We look for the share of Cu replaced by Ag that gives MgCu2 (cubic Laves) a mean nearest-neighbour distance of 2.69 Å, within 0.01 Å. Each run is an LDA calculation in VASP. Pick the setting from this list: 0, 25, 50, 75 and 100 %. Other values cannot be run.

We start at 0 %. The result is 2.56 Å.

The result of the first run, at an end setting, is too low. This leaves settings on one side only. So 50 % is the next choice. It gives 2.63 Å.

We draw a straight line through the last two results. It meets the target at about 93 %. We run at 100 %, the closest setting we have, and get 2.83 Å.

A straight line through the last two points crosses the target near 65 %. The closest setting we can run is 75 %. It gives 2.69 Å.

We are close enough to 2.69 Å now, so we stop. In total we made four runs.